## Tuning the volume per atom of Mo4Te6SeS (Pm) by strain along [010] under uniaxial stress

Target: a volume per atom of 23.992 Å³ (within 0.020 Å³) for Mo4Te6SeS (Pm). The strain along [010] under uniaxial stress is varied and each setting is calculated with rev-vdW-DF2 in VASP. Calculations are available only at -1.5, -0.75, 0, +0.75 and +1.5 %.

At 0 %, the starting point, the result is 23.877 Å³.

The last result is too low. As stretching a crystal usually gives it more volume, the next candidate is +0.75 %, whose run gives 23.980 Å³.

This is within the tolerance of the target, and the search ends after two runs.